**Setting the band gap of SiSn3O8 (Cmmm) by adjusting the strain along [001] under uniaxial stress**

This search targets a band gap of 0.747 eV (within 0.010 eV) for SiSn3O8 (Cmmm) by varying the strain along [001] under uniaxial stress. All runs use PBE in VASP 6.6.1. The settings available to me were 0, +1, +2 and +3 %, and I have no results in between.

I start at 0 % and obtain 0.958 eV. I began at an extreme of the setting range and obtained a value above the target. That left settings on one side only, and I continued with +2 %, which yielded 0.816 eV. From a linear estimate based on the last two runs, I expect the target near +3.0 %. I run the closest available setting, +3 %, and obtain 0.748 eV. This matches the target of 0.747 eV within the tolerance, so I stopped the search after three runs.